# Search among crystals that contain nitrogen for a target band gap

Target: a band gap of 2.225 eV, within 0.090 eV. Candidates: 15 crystals that contain nitrogen. Each is calculated in turn with BLYP in SIESTA. Structures were relaxed with PBEsol before these calculations. Candidates and their known mean atomic mass:

| candidate | mean atomic mass (u) |
|---|---|
| Zr3Si3N8 (P-6) | 33.6 |
| AlB3P2N2 (R3m) | 18.7 |
| AlB3Sb2N2 (R3m) | 41.4 |
| Sc3In2N5 (I4/mmm) | 43.5 |
| Ge3Sn3N8 (Pm) | 49.0 |
| YSc3Ga3N7 (R3m) | 37.9 |
| CrWMoN3 (R32) | 62.3 |
| VW4N5 (I4/m) | 85.6 |
| Al2Ga4P3N3 (Pm) | 39.0 |
| ZrTi4N5 (C2/m) | 35.3 |
| Sc3AlGaInN6 (Cm) | 35.9 |
| In5AsP2N2 (I-4m2) | 73.9 |
| CrAlWN3 (R32) | 50.8 |
| Hf3Ge3N8 (R3) | 61.8 |
| Si3Ge3N8 (Pm) | 29.6 |

For crystals that contain nitrogen, earlier results indicate that the band gap is mostly smaller where the mean atomic mass is higher. The search uses this to decide which candidate to try.

Si3Ge3N8 is calculated first. It gives 3.427 eV. That is too high. So the next candidate has a higher mean atomic mass: CrAlWN3, with 50.8 u. It gives 0.208 eV. A straight line through the last two points meets the target near a mean atomic mass of 37.5 u. Among those left, YSc3Ga3N7 is nearest with 37.9 u. Its result is 0.597 eV. Below the target. A lower mean atomic mass is needed, so Zr3Si3N8 comes next, with 33.6 u. Its result is 2.171 eV. This is the crystal searched for. The search ends.